## A search of crystals of space group Pnma for a specified minimum direct gap

We screen 11 crystals of space group Pnma for a minimum direct gap of 1.2 eV, allowing 0.1 eV, with sequential LAK calculations in VASP. All calculations use structures that we first relax with r2SCAN.

The candidates and their known mean atomic mass are as follows.

| candidate | mean atomic mass (u) |
|---|---|
| TiO2 | 26.62 |
| NbTlS3 | 78.69 |
| Ba2CdTe3 | 128.31 |
| BaO2 | 56.44 |
| Ba2CdS3 | 80.54 |
| Li3VO4 | 16.97 |
| BiSI | 122.65 |
| TaTlS3 | 96.30 |
| LaInO3 | 60.35 |
| TlPbBr3 | 130.26 |
| TlAgTe | 146.62 |

The choice of candidates follows a trend seen in earlier results for crystals of space group Pnma. In these, a higher mean atomic mass usually comes with a smaller minimum direct gap.

The first candidate is LaInO3, whose minimum direct gap comes out at 3.8 eV.

The value exceeds the target. We therefore choose TlAgTe, whose mean atomic mass is higher at 146.62 u, and obtain 1.1 eV.

The crystal thus meets the target of 1.2 eV, and no further candidate is needed.